N (C2/c): adjusting pressure to obtain a required minimum direct gap

This brief records a search for the pressure that brings the minimum direct gap of N (C2/c) to 7.605 eV, to within 0.040 eV, using r2SCAN+D3(BJ) as implemented in VASP. The runs were restricted to 0, 2, 4, 6 and 8 GPa, and no other settings can be evaluated.

The first run, at 8 GPa, gives 7.085 eV. An extreme setting was used for the first run, and the resulting value fell short of the target. The remaining settings all lie on one side of it. Of these, 6 GPa came next and gave 7.231 eV. A linear estimate from the last two results places the target near 0.9 GPa. At 0 GPa, the closest setting available, the value is 7.864 eV. On a linear estimate from the last two runs, about 2.5 GPa is required. The run at 2 GPa, closest to this, gives 7.606 eV. The value is sufficiently close to the target of 7.605 eV, and the search is complete after four runs.